The question was at which biaxial strain in the (0001) plane the volume per atom of NiPdGe (P3m1) comes to 14.14 Å³, within 0.01 Å³. We answered it with PBE calculations in VASP 6.6.1. Calculations are available only at -1.6, -0.8, 0, +0.8 and +1.6 %.

The starting point was 0 %, which gave 14.22 Å³. Since one run alone gives no direction and the value was too high, a second run followed at -1.6 %. It yielded 14.33 Å³.

A linear estimate from the last two runs places the target near +1.16 %. We used the nearest available setting, +0.8 %, and obtained 14.19 Å³. A straight line through the last two runs reaches the target at about +1.66 %. The nearest available setting is +1.6 %, which gave 14.14 Å³. This lies within the tolerance of the target value. No further runs are needed.

A complete record of the runs, in the order in which they were made, is given in the table below.

```
strain (%)  volume per atom (Å³)
0                          14.22
-1.6                       14.33
0.8                        14.19
1.6                        14.14
```